## Adjusting strain along [100] under uniaxial stress to reach a target volume per atom in MnAlFeAs (P2_1)

The task is to find the strain along [100] under uniaxial stress that brings the volume per atom of MnAlFeAs (P2_1) to 12.625 Å³ within 0.010 Å³. To this end, calculations were performed with PBEsol in Quantum ESPRESSO 7.5. Runs are possible at -1, 0, +1 and +2 % and at no other settings.

The initial run was made at 0 % and produced 12.537 Å³. Because stretching a crystal usually gives it more volume, a value that is too low indicates which side of the range to pursue. The run at +1 % was chosen on that basis and yields 12.601 Å³. The direction of the last step was correct, but its size was not sufficient. Proceeding further to +2 % gave 12.669 Å³. Between the neighbouring settings +1 % and +2 % the result passes the target of 12.625 Å³, yet neither setting lies within the tolerance. The nearest result is that of +1 %, namely 12.601 Å³. Interpolating linearly, the target would be reached at roughly +1.4 %.